### Selection by volume per atom from crystals of space group R-3m

Which of 13 crystals of space group R-3m has a volume per atom of 21.8 Å³, within 0.7 Å³? Volume per atom is calculated for one candidate at a time with MACE-MPA-0 in MACE. The following table lists the known mean atomic mass of each candidate.

| candidate | mean atomic mass (u) |
|---|---|
| MnCuS2 | 46 |
| In3AgO2 | 81 |
| Zr5P3C2 | 57 |
| Sc2AlGa2N5 | 33 |
| Pb5TeSe2S2 | 139 |
| Ni3PtSi8 | 50 |
| Sn2Pb3Se5 | 125 |
| Al4C3 | 21 |
| AlCu4 | 56 |
| CoPdIr2Si8 | 65 |
| Zn2SbBr | 83 |
| NaBiSe2 | 97 |
| ZnSnO2 | 54 |

Trend used for selection, valid for crystals of space group R-3m: a higher mean atomic mass usually goes with a larger volume per atom, according to earlier results.

First calculated: Zn2SbBr, with a volume per atom of 23.5 Å³. Since the value is above the target, In3AgO2 is chosen for its lower mean atomic mass (81 u). Result: 22.1 Å³. The result matches 21.8 Å³, so this crystal is the one sought. The search ends after two runs.